Among 13 crystals of space group Cm that contain nitrogen, the search looks for one whose formation energy comes to -0.6427 eV/atom, give or take 0.0600 eV/atom, calculating candidates one by one with r2SCAN in the unnamed code.

The table below gathers the volume per atom of each candidate, taken from earlier calculations.

```
candidate      volume per atom (Å³)
Ga6AsN5                      12.934
CuAg2SeC3S2N3                21.498
CuAg2Se3C3N3                 23.341
Hf2Ti3MoN6                   10.360
Al6AsN5                      12.012
SiGe3Sn2N8                   10.727
Ga3InAsPN2                   16.943
YInB2N4                      12.417
B6AsN5                        7.082
WMoN2                        10.092
Ta2CN                        11.097
Ga2AsN                       16.207
ScAl6InN8                    11.471
```

In earlier calculations on crystals of space group Cm that contain nitrogen, a larger volume per atom has mostly been accompanied by a higher formation energy, which gives the search a sensible direction.

To start with, WMoN2 is calculated and gives -0.4005 eV/atom. Since the value is above the target, the search moves to a crystal with a smaller volume per atom, namely B6AsN5 (7.082 Å³), which gives -0.6062 eV/atom. That falls inside the tolerance, so this is the crystal the search set out to find.